At which biaxial strain in the (100) plane does the Fermi velocity of Pt2Si (I4/mmm) come to 10.843 ×10⁵ m/s, within 0.020 ×10⁵ m/s? I used PBEsol calculations in GPAW to find out. My runs can be set up at 0, +1.2, +2.4 and +3.6 % and nowhere else.

My first run was at 0 %, and the result is 10.542 ×10⁵ m/s. At the extreme setting used first, the result was too low. I therefore turned to the remaining side and ran +2.4 %, which gives 10.886 ×10⁵ m/s. With the target between the values at 0 % and +2.4 %, I chose +1.2 % for the next run. It gives 10.834 ×10⁵ m/s. This is within the tolerance, so I ended the search here.